### Which of the films that contain indium had the wanted electron affinity

The goal was to find, among 10 films that contain indium, a crystal with an electron affinity of 4.04 eV, give or take 0.02 eV. Candidates were calculated one by one with PBE+D4 in CP2K. Before these calculations, the crystal structures had been relaxed with PBE.

Earlier calculations had already given the band gap of each candidate, as listed below.

| candidate | crystal structure | film | band gap (eV) |
|---|---|---|---|
| In2AsP(11-20) | R3m | 6.4 Å | 0.640 |
| Al2InAs2P(100) | Imm2 | 8.2 Å | 1.268 |
| CuInS2(110) | I-42d | 7.9 Å | 0.681 |
| InN(110) | zinc blende | 5.3 Å | 0.578 |
| Al4InAs2P3(010) | Cm | 8.0 Å | 1.374 |
| AlIn2N3(100) | Cmc2_1 | 15.4 Å | 0.796 |
| In2SbAs(100) | Pmn2_1 | 4.5 Å | 1.244 |
| InCuSe2(110) | I-42d | 4.2 Å | 1.189 |
| Ga2InAsP2(100) | Imm2 | 8.1 Å | 1.271 |
| LuInO3(100) | C2/m | 11.7 Å | 1.931 |

For films that contain indium, earlier results suggested that a larger band gap usually meant a smaller electron affinity, so the search followed that lead.

The first candidate was CuInS2(110), with an electron affinity of 4.38 eV.

Since the value was above the target, In2SbAs(100) was tried next, with a larger band gap of 1.244 eV. The result was 3.66 eV.

A linear estimate from the last two results pointed to a band gap of roughly 0.947 eV. The closest candidate left was AlIn2N3(100) (0.796 eV), which gave 4.40 eV.

That was too high, so the next candidate had a larger band gap: InCuSe2(110), with 1.189 eV. It gave 4.05 eV.

InCuSe2(110) gave 4.05 eV, close enough to 4.04 eV. In all, four runs were needed.